For Mo2Se3S (P3m1), we look for the biaxial strain in the (0001) plane that gives an in-plane stress of 3.2 GPa, accepting a deviation of 0.3 GPa. The runs are done with SevenNet at the SevenNet-0+D3(BJ) level. In this protocol, the allowed settings are fixed to -1.5, -0.75, +0.75 and +1.5 %. Intermediate settings cannot be run.

We begin with −0.75 %, which yields −1.7 GPa.

Known from physics: more stretching needs more tensile stress. With the current value too low, the search moves to +1.5 % and obtains 3.2 GPa.

With this, the target of 3.2 GPa is met within the tolerance, and the search stops.